The task is to find the pressure that brings the lattice parameter a of Ge3PbTe4 (R3m) to 8.556 Å, within 0.007 Å. Each run is a calculation with PET-OMat-S in UPET. Runs are possible at 0, 1, 2 and 3 GPa, and at no other setting.

We begin at 3 GPa. The result is 8.511 Å. So far the result is too low. It is known that pressure usually shortens the lattice parameters. The search therefore moves to 2 GPa. The value there is 8.557 Å. This is within the tolerance. No further run is needed.